The target is a minimum direct gap of 0.42 eV, within 0.09 eV, and the candidates are 12 crystals that contain tellurium. Calculations with WC in GPAW 26.7.0 are run for one candidate after another. The calculations start from structures that were relaxed earlier with r2SCAN. For all candidates, the mean atomic mass is available before the search begins. The values are as follows.

| candidate | structure | mean atomic mass (u) |
|---|---|---|
| MgCd2Te3 | P3m1 | 105 |
| Cd6HgTe6Se | Cm | 123 |
| CdPbTeSe | P3m1 | 132 |
| Cd5HgTe6 | Cm | 127 |
| Zn6Te4SeS | C222 | 84 |
| NaTeHO4 | P2_1/c | 31 |
| SnPb2Te2Se | Imm2 | 145 |
| BeTe | zinc blende | 68 |
| WTeO6 | Cmmm | 51 |
| Mg6TeSe3S2 | P3m1 | 48 |
| Cd3Te2Se | Imm2 | 112 |
| MgCd6Te6Se | Cm | 110 |

Previous results for crystals that contain tellurium point to a common trend, in which candidates with a higher mean atomic mass mostly have a smaller minimum direct gap. This trend is used to pick the next candidate.

The first candidate is WTeO6, with a calculated minimum direct gap of 1.21 eV. Because the value is too high, the search turns to Zn6Te4SeS, which has a higher mean atomic mass (84 u). The calculation gives 0.94 eV. The last result exceeds the target, so MgCd2Te3 is calculated next, with a higher mean atomic mass of 105 u. It gives 0.95 eV. The value for MgCd2Te3 went in the wrong direction, despite what the mean atomic mass suggested. The mean atomic mass alone does not fix the result, so the search carries on. Because the value is too high, the search turns to Cd6HgTe6Se, which has a higher mean atomic mass (123 u). The calculation gives 0.23 eV. By a straight line through the two latest results, the target lies near a mean atomic mass of 118 u. So next is Cd3Te2Se, at 112 u: 0.41 eV. The search is complete after five runs, because this crystal matches the target within the tolerance.